To find which of 14 crystals of space group Pm has a volume per atom of 42.6 Å³ within 1.0 Å³, candidates are calculated singly with PBE in VASP.

For each candidate, the mean atomic mass is known in advance:

```
candidate  mean atomic mass (u)
MgSi3N                     24.5
Al4N3                      21.4
Al4B3Sb                    32.8
Rb3NaO2                    51.9
Si3C3N8                    16.6
CaGe3N                     54.4
Ga5InP6                    54.1
Zn3CdTe4                  102.4
MgSiH2O4                   14.8
SrLiBr3                    66.9
BiTe                      168.3
GeSn3Te4                  117.4
K16H                       36.9
Zr2BeS4                    45.7
```

Earlier results for crystals of space group Pm show that those with a higher mean atomic mass mostly have a larger volume per atom. This trend guided the choice of candidates.

First, Al4N3 is calculated: 11.8 Å³. The target lies above this value, so Zn3CdTe4, at a higher mean atomic mass of 102.4 u, is calculated next: 31.2 Å³. Linear estimation places the target at a mean atomic mass near 150.0 u. Among the candidates left, BiTe lies nearest, at 168.3 u, and its result is 42.3 Å³. This crystal satisfies the target, and no further candidates are needed.